## Finding a crystal with a target minimum optical phonon frequency among crystals of two elements

We search 12 crystals of two elements for a minimum optical phonon frequency of 100.4 cm⁻¹, allowing 10.0 cm⁻¹. The minimum optical phonon frequency of each candidate is computed separately with AM05 in SIESTA.

Earlier calculations give the volume per atom of each candidate:

```
candidate	volume per atom (Å³)
In2Ag (antifluorite)	23.84
NaIn2 (P6/mmm)	25.91
LaIn3 (Cu3Au type)	26.29
NiSi2 (fluorite)	13.04
AlN (wurtzite)	10.50
HfB2 (P6/mmm)	9.75
AlAs (Pa-3)	21.30
CuBr (wurtzite)	22.64
RuSi (P2_13)	12.87
InAs (wurtzite)	28.87
LaPb3 (Cu3Au type)	29.78
AlCd2 (I4/mmm)	20.30
```

Candidates are chosen using a trend seen in earlier results for crystals of two elements. Those with a larger volume per atom mostly show a lower minimum optical phonon frequency.

We begin with AlAs, which gives 83.4 cm⁻¹. This is too low, so the next candidate has a smaller volume per atom: AlCd2, with 20.30 Å³. It gives 102.9 cm⁻¹. This crystal falls within the tolerance and is therefore the match. The search took two runs.